# Which of the crystals that contain gallium has the wanted formation energy

This record follows a search through 12 crystals that contain gallium for a formation energy of -2.24 eV/atom, within 0.10 eV/atom. Each candidate is calculated in turn with r2SCAN, using the unnamed code.

Earlier calculations provide the mean nearest-neighbour distance for all candidates. They are collected here.

| candidate | structure | mean nearest-neighbour distance (Å) |
|---|---|---|
| GaIn5AsP5 | Pmm2 | 2.525 |
| MgAlGaO4 | Imma | 1.936 |
| La2ZnGaNi8 | P-6m2 | 2.508 |
| Ga3Ni2 | P-3m1 | 2.421 |
| GaRu3Ge2 | P6_3/mmc | 2.562 |
| GaSe | zinc blende | 2.644 |
| InGaZnO4 | R3m | 1.981 |
| GaAlAs2 | I-42d | 2.456 |
| AlGa3Sb4 | P-4m2 | 2.659 |
| AlGaIn2O6 | R3 | 1.974 |
| Sc4Ga2Ge3O15 | Cc | 1.850 |
| GaInBiP | R3m | 2.509 |

Earlier results for crystals that contain gallium show that those with a larger mean nearest-neighbour distance mostly have a higher formation energy. This guides the choice of the next candidate.

First we calculate Sc4Ga2Ge3O15, which gives -2.72 eV/atom.

Since the value falls short of the target, InGaZnO4 was taken next because of its larger mean nearest-neighbour distance of 1.981 Å. The result is -1.88 eV/atom.

A straight line through the two latest results meets the target at a mean nearest-neighbour distance of about 1.925 Å, so the next candidate is MgAlGaO4, at 1.936 Å. It yields -2.81 eV/atom.

The value lies below the target. The next candidate, AlGaIn2O6, has a larger mean nearest-neighbour distance of 1.974 Å and yields -2.22 eV/atom.

The search therefore ends with this crystal.